The task is to find which of 11 crystals of two elements has an elastic constant C12 of 84.8 GPa, to within 5.0 GPa. We work through the candidates one by one. The calculations use r2SCAN in the unnamed plane-wave code. The following table gives the volume per atom of every candidate, taken from earlier calculations.

```
candidate            volume per atom (Å³)
LaIn (CsCl type)                    31.01
Ge11Pb (P3m1)                       24.21
LiNi8 (I4/mmm)                      10.55
NbSi2 (P6_222)                      14.56
TiCu (P4/mmm)                       14.02
WSi2 (I4/mmm)                       13.41
ZrSe (NiAs type)                    19.99
LaAl2 (cubic Laves)                 22.41
AlCu2 (I4/mmm)                      12.30
Si7C (P-43m)                        17.30
FeSi2 (P4/mmm)                      12.22
```

The choice was guided by earlier results for crystals of two elements. In that group, those with a larger volume per atom mostly have a lower elastic constant C12.

For Ge11Pb, the first candidate, we get 37.0 GPa.

The result is below the target. The next candidate should have a smaller volume per atom. We choose Si7C, at 17.30 Å³. It gives 70.9 GPa.

A linear estimate from the last two results gives a volume per atom of about 14.47 Å³. NbSi2 is the closest of the remaining candidates, with 14.56 Å³. It gives 68.7 GPa.

The result for NbSi2 moved away from the target. This goes against the rule of thumb. So volume per atom is not all that counts. We continue the search. Since the result is too low, we look for a smaller volume per atom. FeSi2 has 12.22 Å³. Its result is 85.2 GPa.

The value is close enough to 84.8 GPa. This crystal is the answer.